### Finding the biaxial strain in the (001) plane that sets the in-plane stress of W3Mo5 (C2)

Worked exercise: using PBEsol in SIESTA, determine the biaxial strain in the (001) plane for which the in-plane stress of W3Mo5 (C2) equals -6.8 GPa to within 1.0 GPa. The settings at which a run can be made are -2.4, -1.2, +1.2 and +2.4 %, and none besides.

The opening run is made at +2.4 %, and it returns 11.0 GPa.

It is known that more stretching needs more tensile stress. With the present result too high, that points us towards -1.2 %, and the calculation there gives -6.2 GPa. This lies within the tolerance, so we are finished after two runs.